For CsRbCl2 (P4/mmm), the biaxial strain in the (001) plane is sought at which the mean nearest-neighbour distance comes to 3.45 Å within 0.01 Å. The runs use PET-MAD-S 1.6 in UPET 0.3.1. Calculations are available only at the following settings: -1, 0, +1 and +2 %.

The search begins at 0 %, with a result of 3.47 Å. The value so far is too high. Since stretching a crystal usually moves its atoms apart, the next run uses -1 %, which gives 3.45 Å. The result meets the target of 3.45 Å within the tolerance, so no further run is needed. The search took two runs.